The task is to find, among 13 crystals that contain nitrogen, a crystal whose band gap is 1.885 eV to within 0.060 eV. Candidates are computed one by one with G0W0@PBEsol in VASP 6.6.1. Structural relaxation was carried out earlier with HSE06 and not repeated for these calculations.

We already have the mean atomic mass for all candidates. These values are listed here.

```
candidate    structure  mean atomic mass (u)
Sc5GaN6           C2/m                 31.55
YScAlInN4         P2/m                 41.46
Cu4SeC4S3N4        R3m                 33.34
Si2GeSn3N8          Cm                 42.64
YAl2InN4          P2/m                 39.21
CuSeCN             R3m                 42.13
YSc2InN4          P2/m                 43.71
Si3Sn3N8          Imm2                 39.46
CuCSN              R3m                 30.41
Ge3Sn3N8          Imm2                 49.01
Cu4Se3C4SN4        R3m                 39.20
SiGe2Sn3N8          Cm                 45.82
Cu2SeC2SN2          Pm                 36.27
```

We choose with a rule drawn from earlier results for crystals that contain nitrogen: a higher mean atomic mass mostly means a smaller band gap.

The search begins with CuSeCN, which gives 2.746 eV. The result lies above the target. We therefore move to SiGe2Sn3N8, with a higher mean atomic mass of 45.82 u, and obtain 1.860 eV. That matches 1.885 eV within the tolerance, so this crystal is the one sought, found after two runs.